### Matching a target minimum direct gap within a set of crystals of space group C2 that contain oxygen

We search 8 crystals of space group C2 that contain oxygen for a crystal with a minimum direct gap of 5.039 eV, accepting deviations up to 0.100 eV. Each candidate is calculated separately with WC in Quantum ESPRESSO. As a preliminary step, the crystal structures had been relaxed with PBEsol, and these structures were then used unchanged.

The candidates are listed below together with their mean atomic mass, which is known beforehand.

| candidate | mean atomic mass (u) |
|---|---|
| B3SbO6 | 25 |
| SnSiO4 | 35 |
| B3BiO6 | 34 |
| MgZn2O3 | 34 |
| B3AsO6 | 20 |
| V2AuSbO7 | 48 |
| Si2SnO6 | 30 |
| SiGeO4 | 27 |

For crystals of space group C2 that contain oxygen, earlier results indicate that a higher mean atomic mass mostly comes with a smaller minimum direct gap, so the next candidate is picked accordingly. We begin with Si2SnO6, and the calculation gives 3.532 eV. To raise the value toward the target, a crystal with a lower mean atomic mass is chosen next: B3SbO6, at 25 u, which gives 4.293 eV. From the last two results on a straight line, the target lies at about 20 u in mean atomic mass. The run on B3AsO6 (20 u) gives 4.985 eV. This crystal thus meets the target within the tolerance, which concludes the search after three runs.